Which of 13 crystals that contain iron has a longitudinal speed of sound of 6.0 km/s, within 0.1 km/s? The longitudinal speed of sound is calculated with r2SCAN in the unnamed plane-wave code, one candidate at a time.

The search is guided by the mean atomic mass, which is known for all candidates:

```
candidate   structure  mean atomic mass (u)
FeTeSe         Pmn2_1                 87.47
FeCoNi4Pt3         Cm                103.87
FeSbI          Pmn2_1                101.50
Fe3O4           Fd-3m                 33.08
Fe3As           Pm-3n                 60.61
FeS2             Pnnm                 39.99
Mn2FeC6N6       P-31m                 21.46
FeCu3Se2S2      P-42m                 58.57
V2FeMo        Heusler                 63.42
V4Fe4BiSb3      P-43m                 83.45
FeRu2Sn       Heusler                 94.17
Fe6Ge2C         P-62m                 54.70
FeSe2            Pnnm                 71.26
```

For crystals that contain iron, earlier results suggest that a higher mean atomic mass usually comes with a lower longitudinal speed of sound, so the choice follows that trend.

The search begins with FeS2, and the result is 8.3 km/s. The result is above the target. The next candidate should have a higher mean atomic mass, and FeTeSe (mean atomic mass 87.47 u) gives 5.4 km/s. A linear estimate places the target near a mean atomic mass of 77.65 u. The next candidate is V4Fe4BiSb3 (83.45 u), the closest of those remaining, with a result of 5.4 km/s. A candidate with a lower mean atomic mass should bring the value up. The next one is FeSe2, whose mean atomic mass is 71.26 u, and it gives 6.0 km/s. With a result this close to 6.0 km/s, this crystal is the one looked for, and the search is complete.